For WO3 (P6/mmm), we seek the share of W replaced by Mo at which the formation energy equals -2.0197 eV/atom within 0.0200 eV/atom, using r2SCAN+rVV10 calculations in the unnamed plane-wave code. For reference, the available settings are 0, 33.3, 66.7 and 100 %, and no others.

We begin at 100 %, which gives -1.9715 eV/atom.

A value above the target at the outermost setting leaves settings on one side only. The next, 66.7 %, yields -2.0711 eV/atom. No setting meets the target of -2.0197 eV/atom. The neighbouring settings 66.7 % and 100 % give results on either side of it, and both fall outside the tolerance. Of these, 100 % comes closest at -1.9715 eV/atom. Interpolating linearly, the target would be reached at about 84 %.